Using GLLB-SC in GPAW, I calculated the effective hole mass for one candidate at a time, to find which of 12 crystals of space group P2/m reaches 0.554 mₑ within 0.030 mₑ. The structures were not relaxed in these calculations but had been relaxed with PBE+D3(BJ) before. As a starting point, here are the minimum direct gaps of the candidates from earlier calculations.

| candidate | minimum direct gap (eV) |
|---|---|
| Hf3PtS8 | 1.821 |
| ZrHf3S8 | 1.871 |
| ZrHfS4 | 1.827 |
| WMoTeSe3 | 1.358 |
| Ga4TeSe2S | 1.455 |
| PtSnSe2S2 | 0.905 |
| ZrHfSe2S2 | 1.294 |
| W2SeS3 | 1.716 |
| ZrHf2TiS8 | 1.016 |
| HfPtS4 | 1.426 |
| ScAgBr4 | 3.247 |
| Hf3SnS8 | 1.905 |

For crystals of space group P2/m, earlier results indicate that the effective hole mass is mostly larger where the minimum direct gap is larger. The choice of candidates followed this.

The first calculation, for ZrHfS4, gave 0.715 mₑ. This value is too high. A smaller minimum direct gap was called for, so I chose HfPtS4, at 1.426 eV, which gave 0.570 mₑ. This is the crystal I was looking for, so the search ends here.